You wanted to know what biaxial strain in the (0001) plane brings the volume per atom of SiSn (R3m) to 27.624 Å³, give or take 0.030 Å³. I ran PET-OMat-S calculations in UPET 0.3.1 to find out. The set-up only allows runs at -1.5, -1, -0.5 and 0 %, so I can't check any intermediate values.

Starting at 0 %, I obtained 27.827 Å³. So far the value had come out too high. As stretching a crystal usually gives it more volume, the sensible next step was −1 %, and that run gave 27.432 Å³.

A straight line through the last two runs reaches the target at about −0.51 %. The nearest available setting is −0.5 %, which gave 27.631 Å³. This meets the target of 27.624 Å³. The answer is therefore −0.5 %, with 27.631 Å³, found in three runs.